Here the search runs over crystals, not settings: 10 crystals that contain magnesium, each calculated in turn with LC-ωPBE in VASP, until one has a band gap of 6.01 eV within 0.04 eV. The structures themselves were relaxed with HSE06, not with the method used for the values.

Here are the candidates with their known mean atomic mass:

```
candidate    structure  mean atomic mass (u)
MgGa2SiAs4       I-42m                 61.44
Mg2Ge2SbAs3         C2                 67.55
MgSiO3            Cmcm                 20.08
MgGeAs2          I-42d                 61.69
Mg2Ge2Sb3As         C2                 79.26
MgGa2SiAs4         I-4                 61.44
MgGa2SiAs4        Aem2                 61.44
MgGeSbAs           P-4                 73.40
MgGa2SiAs4        Ama2                 61.44
MgGeSb2          I-42d                 85.11
```

We can use a trend from earlier results: in crystals that contain magnesium, a higher mean atomic mass usually comes with a smaller band gap.

The calculation for MgGeAs2, the first candidate, gives 5.84 eV.

Too low. We pick a crystal with a lower mean atomic mass, MgGa2SiAs4 (I-42m) (61.44 u), and get 6.02 eV.

This crystal meets the target within the tolerance, and the search ends after two runs.